Among 11 crystals that contain cadmium, we look for a band gap of 0.81 eV, allowing 0.10 eV. Candidates are calculated one after another with PBEsol in SIESTA. All structures had been relaxed with r2SCAN before these calculations.

We list the known mean atomic mass for each candidate here.

```
candidate             mean atomic mass (u)
Y4CdAgHg2 (R-3m)                    122.14
ScTaCdAs (Pmmn)                     103.31
Cd12Te2SeS9 (P31m)                   82.15
Cd2SeS (P3m1)                        83.96
ZnCdSn6Te8 (I4/mmm)                 119.43
Cd12TeSe2S9 (P31m)                   80.13
In2CdF4 (I4/mmm)                     59.72
Mg4ZnCd2O7 (Cm)                      35.67
Zn3Cd3Te4SeS (Pm)                    96.23
CdCO3 (R-3c)                         34.48
Cd2Ge (antifluorite)                 99.15
```

In earlier results for crystals that contain cadmium, candidates with a higher mean atomic mass were mostly those with a smaller band gap. This informs which one we try next.

Our first calculation, for Y4CdAgHg2, yields 0.00 eV. The value is too low, and Zn3Cd3Te4SeS, having a lower mean atomic mass of 96.23 u, is therefore examined. It gives 0.33 eV. Drawing a straight line through the latest two results gives a mean atomic mass of about 58.54 u. We calculate In2CdF4 (59.72 u) and obtain 2.38 eV. The last two results point, on a straight line, to a mean atomic mass of about 87.68 u. The nearest remaining crystal is Cd2SeS, with 83.96 u, giving 0.75 eV. Cd2SeS yields 0.75 eV, close enough to 0.81 eV. In all, four runs were needed.